The question is which of 10 crystals that contain silicon has an elastic constant C12 of 32.59 GPa, within 6.00 GPa. I calculated the elastic constant C12 for one candidate at a time, with PET-OMAD-S in UPET.

Here is the formation energy of each candidate, taken from earlier calculations.

```
candidate   structure  formation energy (eV/atom)
Hf3Si3N8          P-6                      -1.269
TiSi5N8         F-43m                      -1.145
MoSi4C5          P3m1                      -0.037
ZrW3Si7Ge        I4mm                      -0.375
CaSiBN         P4/nmm                      -0.665
Si2SnPbC2        P3m1                       0.448
Zn2SiSnBi4        I-4                       0.175
Ta2Pt6Si          P-6                      -0.556
Hf3Si3N8         P31c                      -1.307
HfMoSi          P-62m                      -0.721
```

The choice was guided by earlier results for crystals that contain silicon. In those, a higher formation energy mostly came with a lower elastic constant C12.

The first candidate is HfMoSi. Its elastic constant C12 comes out as 118.23 GPa. Too high, so I picked Zn2SiSnBi4, whose formation energy is higher at 0.175 eV/atom. Its result is 35.32 GPa. That settles it, after two runs in total.